Finding the biaxial strain in the (001) plane at which GaInP2 (I-42d) reaches a target minimum direct gap

The question addressed here is which biaxial strain in the (001) plane brings the minimum direct gap of GaInP2 (I-42d) to 1.499 eV, to within 0.030 eV, and it is answered by a series of HSE06@PBE calculations with GPAW. The crystal structures were taken from an earlier relaxation with PBEsol. Within the present set of calculations, the setting can take only the values -3, -1.5, 0, +1.5 and +3 %, and values in between are not accessible.

A first calculation at +1.5 % gives a value of 1.729 eV. The first value is above the target, and to learn which direction to take, we perform a second run at 0 %, where the result is 1.949 eV. Fitting a straight line to the last two results suggests a setting of about +3.1 %. The run at +3 %, which is closest to this estimate, gives 1.518 eV. With this value inside the tolerance, the search is complete after three runs.